In this example we search 9 crystals of space group Cmmm for a band gap of 1.530 eV, allowing 0.060 eV, and we calculate the band gap of one candidate at a time with LDA in GPAW with local orbitals. Before these calculations were made, the crystal structures had been relaxed with a different method, PBEsol. To steer the search we use the mean atomic mass, which is already known for every candidate, as shown in the table below.

| candidate | mean atomic mass (u) |
|---|---|
| CdSn2Pb3Te4Se2 | 137 |
| CdSn2Pb3Te6 | 145 |
| SnSiO4 | 35 |
| TiGeO4 | 31 |
| HfSiO4 | 45 |
| CdSn2Pb3TeSe5 | 124 |
| HfGeO4 | 53 |
| TiSiO4 | 23 |
| CdSn2Pb3Se6 | 120 |

Within crystals of space group Cmmm, earlier results show that a smaller band gap is mostly found together with a higher mean atomic mass, and we let this guide the choice. The search opens with CdSn2Pb3Te6, whose calculated band gap is 0.000 eV. To raise the result, a candidate with a lower mean atomic mass is selected: HfSiO4 (45 u), giving 1.525 eV. This crystal thus meets the target of 1.530 eV within the tolerance, and the search is complete after two runs.